Using UPET with PET-MAD-S 1.6, we search for the strain along [001] under uniaxial stress at which LiFeP (P4/nmm) reaches a density of 3.941 g/cm³, within 0.007 g/cm³. Calculations are available only at the following settings: -3, -1.5, 0, +1.5 and +3 %.

At +1.5 %, the first calculation gives 3.914 g/cm³. The value so far is too low. Since stretching a crystal usually lowers its density, the next setting should lie on the side this indicates, so we try 0 %. It gives 3.944 g/cm³. The search therefore ends after two runs, since the result is within the tolerance.